Among 12 crystals of space group Ama2, we look for a band gap on the k-point mesh of 0.4 eV within 0.1 eV, computing each candidate with r2SCAN in VASP. Before these calculations, we relax the crystal structures with PBE+U. Gaps under 0.1 eV are given as zero. For each candidate we already know the mean atomic mass, given below:

```
candidate	mean atomic mass (u)
V3CrO4F4	29
CrNi2BiO6	47
Mn2BiSb3O8	58
V3MnO4F4	29
K2Co2Ge2O7	35
Ni2PbSb3O8	58
Na2Ni2Si2O7	26
Co2PbSb3O8	58
Na2Co2Si2O7	26
Mn2PbO4	54
Mn2PbSb3O8	58
V3Fe2PbO8	43
```

Among crystals of space group Ama2, a higher mean atomic mass has mostly gone together with a smaller band gap on the k-point mesh in earlier results, and the search makes use of this.

The search opens with Ni2PbSb3O8. Its band gap on the k-point mesh is 0.0 eV. The result lies below the target. We move to a lower mean atomic mass and choose Mn2PbO4 (54 u), which yields 0.0 eV. Since the result is too low, we go to a lower mean atomic mass: CrNi2BiO6, at 47 u, gives 0.2 eV. A linear estimate from the last two results places the target near a mean atomic mass of 40 u. We take V3Fe2PbO8, the closest remaining candidate at 43 u, and obtain 0.5 eV. This crystal is the one the search looks for, and the search ends after four runs.